**Finding the biaxial strain in the (11-20) plane that gives AlGa2As2P (P3m1) the wanted volume per atom**

At which biaxial strain in the (11-20) plane does the volume per atom of AlGa2As2P (P3m1) reach 22.259 Å³, within 0.050 Å³? I answer this question with PBEsol calculations in the unnamed plane-wave code. I can only run the calculation at the following settings: -1.5, -0.75, 0, +0.75 and +1.5 %.

The first run, at 0 %, gives 21.871 Å³. My result is too low at this point. Since stretching a crystal usually gives it more volume, the next setting should be +1.5 %. It gives 22.350 Å³.

Somewhere between 0 % and +1.5 % the target must be reached, so I run +0.75 % next. The result is 22.107 Å³. Between the neighbouring settings +0.75 % and +1.5 % the result passes 22.259 Å³, but neither of them comes within the tolerance. Of the two, +1.5 % is closer, giving 22.350 Å³. If I draw a straight line between them, it meets the target at roughly +1.22 %.

I collect every run described above in the following table, in the order in which they were made.

```
strain (%)  volume per atom (Å³)
0                         21.871
1.5                       22.350
0.75                      22.107
```